Target: a lattice parameter a of 5.3929 Å (tolerance 0.0200 Å) among 12 crystals of space group C222 that contain oxygen. I run CHGNet 0.3.0 in the chgnet package on one candidate after another. I already have the mean atomic mass for each of them:

```json
[
  {"candidate": "TiSi2O6", "mean atomic mass (u)": 22.2},
  {"candidate": "Hf2GeO6", "mean atomic mass (u)": 58.4},
  {"candidate": "HfTi3O8", "mean atomic mass (u)": 37.5},
  {"candidate": "ZrHfSi2O8", "mean atomic mass (u)": 37.8},
  {"candidate": "Si2GeO6", "mean atomic mass (u)": 25.0},
  {"candidate": "ZrHfGe2O8", "mean atomic mass (u)": 45.2},
  {"candidate": "TiV3O8", "mean atomic mass (u)": 27.4},
  {"candidate": "Ti3NbO8", "mean atomic mass (u)": 30.4},
  {"candidate": "Si2SnO6", "mean atomic mass (u)": 30.1},
  {"candidate": "HfTiV2O8", "mean atomic mass (u)": 38.0},
  {"candidate": "Ti2GeO6", "mean atomic mass (u)": 29.4},
  {"candidate": "Ti3VO8", "mean atomic mass (u)": 26.9}
]
```

I go by a trend from earlier results for crystals of space group C222 that contain oxygen: the ones with a higher mean atomic mass mostly also have a larger lattice parameter a.

Run 1 is Si2GeO6, giving 5.1855 Å.

That is below the target. I move to a higher mean atomic mass and take Ti3NbO8 (30.4 u), which gives 5.4703 Å.

A straight line through the last two results puts the target at a mean atomic mass of about 28.9 u. Of the candidates left, Ti2GeO6 is nearest (29.4 u), and it gives 5.7166 Å.

For Ti2GeO6 the value went the wrong way despite its mean atomic mass, so the rule of thumb does not hold every time. The search continues. Since the value is too high, I pick Ti3VO8, whose mean atomic mass is lower at 26.9 u. Result: 5.3734 Å.

It matches 5.3929 Å within the tolerance, so this is the crystal I wanted.